### The substitution energy of bismuth-doped crystals and a search for a set value

There are 8 bismuth-doped crystals to choose from. We want one with a substitution energy of 2.74 eV, give or take 0.30 eV. We calculate one candidate at a time with r2SCAN in VASP. We already have the change in volume per atom for each candidate from earlier calculations. Here they are.

```
candidate  crystal structure                      defect  change in volume (%)
Nb3Sn                  Pm-3n  Bi-doped, cell of 32 atoms                 0.401
ZrWN2                  P-6m2  Bi-doped, cell of 32 atoms                 2.526
Ba2TiSnO6              Fm-3m  Bi-doped, cell of 40 atoms                 2.296
Nb4Al2CN               P-3m1  Bi-doped, cell of 32 atoms                 2.839
TaNbVN3                   R3  Bi-doped, cell of 24 atoms                 3.822
Si                   diamond  Bi-doped, cell of 54 atoms                 1.256
TaNb2Ru2W               P4mm  Bi-doped, cell of 24 atoms                 1.368
Sb4Te5Se                 P-1  Bi-doped, cell of 30 atoms                 0.614
```

I used a trend from earlier results for bismuth-doped crystals. In these, a larger change in volume per atom mostly comes with a higher substitution energy.

1. We start with Bi-doped Nb3Sn. The result is 0.73 eV.
2. Since the result is too low, we look for a larger change in volume per atom. Bi-doped TaNb2Ru2W has 1.368 %. Its result is 2.86 eV.

That matches the target of 2.74 eV within the tolerance. The search ends with this crystal.